Determining the share of S replaced by Te that yields a target mean nearest-neighbour distance in HfS2 (single layer)

At which share of S replaced by Te does the mean nearest-neighbour distance of HfS2 (single layer) come to 2.643 Å, within a tolerance of 0.020 Å? Calculations with r2SCAN, carried out in VASP, are used to answer this. Runs were possible at 0, 12.5, 50, 87.5 and 100 % only, and the discussion below is confined to these settings.

The first calculation, at 87.5 %, gives 2.768 Å.
This value is above the target, and a single run does not reveal in which direction the setting should change. A second calculation is therefore made at 50 %, giving 2.654 Å.
As this value is within the tolerance of the target, the search is concluded, having required two runs in total.